**Finding the pressure that gives W (bcc) a target change in volume per atom**

The question here is at which pressure the change in volume per atom of W (bcc) reaches -1.667 %, within 0.200 %. We answer it with PBEsol calculations in the unnamed code. You can choose from 4, 8, 12 and 16 GPa. Other settings cannot be run.

At 4 GPa, the first calculation comes out at -1.210 %. With the first run at the end of the range already too high, every remaining candidate lies on one side. The workflow picks 12 GPa and obtains -3.438 %. Since the runs at 4 GPa and 12 GPa bracket the target, the next run is at 8 GPa, in between. The result is -2.355 %. Between 4 GPa and 8 GPa, two adjacent settings, the result crosses -1.667 %, but neither lands within the tolerance. The nearest result is -1.210 %, from 4 GPa. Interpolating linearly between them gives an estimate of about 5.6 GPa.